## Crystals that contain nitrogen: screening by density

Candidates are 12 crystals that contain nitrogen. Want density at 3.1 g/cm³, within 0.1 g/cm³. GFN1-xTB in tblite 0.8.0, one at a time. Each candidate's mean atomic mass is already available. Here it is.

```
candidate         mean atomic mass (u)
ZnIn6SnN8 (P3m1)                 61.57
Al4Ga3As6N (R3m)                 55.76
AlB5P3N3 (P3m1)                  18.00
AlB5N6 (P-62m)                   13.76
Ga5InSbN5 (P3m1)                 54.60
Si2PbN4 (R3m)                    45.63
GaB5As2N4 (Amm2)                 27.47
B8As3PN4 (R3m)                   24.89
Al4As2PN (P-42m)                 37.84
Ti4MoCN4 (Imm2)                  35.55
GaB3AsN3 (Pmm2)                  27.39
B2PN (P4/mmm)                    16.65
```

Among crystals that contain nitrogen, earlier results link a higher mean atomic mass to a higher density in most cases. The choice follows this.

B8As3PN4 first. Result: 4.3 g/cm³. The value is too high. With a lower mean atomic mass of 13.76 u, AlB5N6 is next and gives 2.2 g/cm³. Linear estimate for mean atomic mass: 18.53 u. AlB5P3N3 is closest among those left, with 18.00 u. Value 3.1 g/cm³. That matches the target of 3.1 g/cm³. This is the crystal we looked for.